At which pressure does the lattice parameter a of K3InCl6 (Fm-3m) come to 10.27 Å, within 0.03 Å? Calculations with PBEsol in VASP answer this. You may choose from 0, 1.5, 3 and 4.5 GPa, and no other settings are possible.

At 0 GPa, the first run gives 10.79 Å.
So far the result is too high, and it is known that pressure usually shortens the lattice parameters. The search therefore continues with 1.5 GPa and obtains 10.56 Å.
Next, a linear estimate from the last two runs gives about 3.4 GPa, so the run is made at 3 GPa. It gives 10.38 Å.
From a linear estimate based on the last two runs, the target lies near 3.9 GPa. The closest setting we can use is 4.5 GPa, giving 10.25 Å.
This result lies within the tolerance, and the search ends here.